**Crystals of space group I-42d screened for a target minimum direct gap**

We seek, among 10 crystals of space group I-42d, a crystal with a minimum direct gap of 3.9 eV. A deviation of 0.1 eV is accepted. Each candidate is calculated separately with HSE03, using VASP. A prior relaxation with PBEsol provided the crystal structures. Below, the candidates appear with their known mean atomic mass.

```
candidate	mean atomic mass (u)
SiSe2	62
TiS2	37
SiO2	20
AlCuSe2	62
ZnGeAs2	72
GaAlAs2	62
ZnSiAs2	61
GaInAs2	84
SiS2	31
ZnSnSb2	107
```

Earlier results suggest a rule that holds for crystals of space group I-42d. Where the mean atomic mass is higher, the minimum direct gap is mostly smaller. We follow this rule in choosing candidates.

We begin with ZnSnSb2. The result is 0.4 eV. Too low. We move to a lower mean atomic mass and select SiSe2, with 62 u. There the value is 3.1 eV. The result lies below the target. We therefore turn to a crystal with a lower mean atomic mass: ZnSiAs2, at 61 u. Its value is 1.6 eV. Contrary to the guide, ZnSiAs2 took us further from the target. Evidently the mean atomic mass does not decide everything. We go on. With the result below the target, the search moves to a lower mean atomic mass and takes SiS2 (31 u), which gives 3.9 eV. The result matches the target of 3.9 eV. This crystal is the one sought.